We seek the share of Ni replaced by Pt that brings the lattice parameter a of NiSiGe (P4/mmm) to 4.08 Å. The tolerance is 0.02 Å. Calculations use MACE-MPA-0 in MACE. Calculations are available only at 0, 25, 62.5, 75 and 100 %.

At 0 %, the result is 3.98 Å.

The search began at an end of the available settings. That result falls short of the target. The next candidate is 25 %, on the only side left. It yields 4.05 Å.

The value moved the right way but not far enough. Going on to 62.5 % gives 4.13 Å.

No setting meets the tolerance. The target of 4.08 Å lies between the results for 25 % and 62.5 %, two neighbouring settings. The closer one is 25 %, with 4.05 Å. A straight line between the two results reaches the target near 39 %.